**Selecting from tin-doped crystals by their substitution energy**

The aim is to find, among 14 tin-doped crystals, a crystal whose substitution energy is 5.6 eV within 0.1 eV. We calculate one candidate after another, using PBEsol in VASP.

The table below gives the distance to the site's neighbours for each candidate, as obtained in earlier calculations.

| candidate | crystal structure | defect | mean distance to neighbours (Å) |
|---|---|---|---|
| GaAlN2 | P3m1 | Sn-doped, cell of 32 atoms | 2.1072 |
| Sc2InN3 | Amm2 | Sn-doped, cell of 24 atoms | 2.1635 |
| NbMoAs2 | P-3m1 | Sn-doped, cell of 32 atoms | 2.7201 |
| TaVO5 | P4/nmm | Sn-doped, cell of 28 atoms | 1.9281 |
| SiGe3 | P3m1 | Sn-doped, cell of 36 atoms | 2.5716 |
| NbSbTe4 | P2/m | Sn-doped, cell of 24 atoms | 2.9710 |
| LaBiO3 | R3c | Sn-doped, cell of 30 atoms | 2.2746 |
| Zn2SiGeP4 | I-4 | Sn-doped, cell of 32 atoms | 2.4752 |
| Ga2O3 | R-3c | Sn-doped, cell of 40 atoms | 2.0984 |
| LiGaTe2 | R3m | Sn-doped, cell of 28 atoms | 2.9365 |
| Zr2CuSb3 | P-4m2 | Sn-doped, cell of 24 atoms | 2.8653 |
| AlIn5N6 | Cm | Sn-doped, cell of 36 atoms | 2.1020 |
| La3AlC | Pm-3m | Sn-doped, cell of 40 atoms | 3.6475 |
| AlBiO3 | R3c | Sn-doped, cell of 40 atoms | 2.3109 |

Earlier results for tin-doped crystals show that those with a larger distance to the site's neighbours mostly have a lower substitution energy, and we use this to guide the choice.

Sn-doped NbSbTe4 goes first, with a substitution energy of 0.5 eV.

That is too low, so next comes a crystal with a smaller distance to the site's neighbours: Sn-doped TaVO5, whose distance to the site's neighbours is 1.9281 Å. It gives 5.5 eV.

So this is the crystal in question, and no further candidates need to be checked.